Among 12 crystals that contain gallium, the task is to find one with a formation energy of −2.16 eV/atom, within 0.09 eV/atom. The formation energy is calculated with PBEsol in ABINIT 10.8.3, one candidate at a time.

The following table gives the mean atomic mass of every candidate. These values are known beforehand.

| candidate | structure | mean atomic mass (u) |
|---|---|---|
| AlGaO3 | Cm | 29 |
| Ga2SbP | P4/mmm | 73 |
| AlGa3P4 | I-42m | 45 |
| Cs3GaO3 | C2/m | 74 |
| GaIn2Sb3 | I-4m2 | 111 |
| Ga2SbP | P-4m2 | 73 |
| GaSiPbH | P3m1 | 77 |
| GaP | wurtzite | 50 |
| GaIn2Sb2P | P3m1 | 96 |
| AlGaIn6Se8 | P-42m | 89 |
| AlGaCu2O4 | P-3m1 | 36 |
| YScGaN3 | I4mm | 41 |

Among crystals that contain gallium, a higher mean atomic mass has mostly gone together with a higher formation energy in earlier results, and the search uses this to choose the next candidate.

Starting with GaP, the calculated formation energy is −0.40 eV/atom.

That is too high. A candidate with a lower mean atomic mass is needed, so AlGaO3 (29 u) comes next and gives −2.49 eV/atom.

A linear estimate puts the target at a mean atomic mass of about 32 u. Of the remaining crystals, AlGaCu2O4 comes closest with 36 u, and its calculation gives −1.74 eV/atom.

After three runs, the search ends without a match. The results so far, together with the rule that guided the search, place the wanted crystal at a mean atomic mass between 29 u and 36 u. None of the remaining candidates falls in that range. The closest result was that of AlGaO3, at −2.49 eV/atom.